We have 12 crystals of space group Fmm2 that contain nickel and want the one whose maximum atomic spin moment is 2.000 μB, within 0.080 μB. Each candidate gets its own PBE calculation in the unnamed plane-wave code, one after another. Each candidate's volume per atom is already known from earlier calculations, and the table below lists them:

```
candidate      volume per atom (Å³)
Co3Ni2CuRh2                    12.1
Mn2Fe2Ni                       11.3
V4Co2Ni2SiGe3                  14.0
NiAgRu                         14.5
NiPdRu                         13.7
V4Co2Ni2Si3Ge                  13.7
CoNiCu                         11.4
CoNi2Cu3Rh2                    12.3
NiCuRh                         12.7
Cr2Fe2Ni                       11.4
MnFeNi                         11.0
NiCuIr                         13.0
```

Earlier results for crystals of space group Fmm2 that contain nickel show that a larger volume per atom mostly goes with a smaller maximum atomic spin moment, and we use that to pick the next candidate. Our first pick is V4Co2Ni2Si3Ge. It comes out at 0.463 μB. We're below the target, so we pick CoNiCu, whose volume per atom of 11.4 Å³ is smaller. That gives 1.772 μB. The linear estimate from the last two results is a volume per atom of about 11.0 Å³. Of those left, MnFeNi is nearest, with 11.0 Å³, and it comes out at 2.027 μB. That matches the target of 2.000 μB, so this is the crystal the search was after.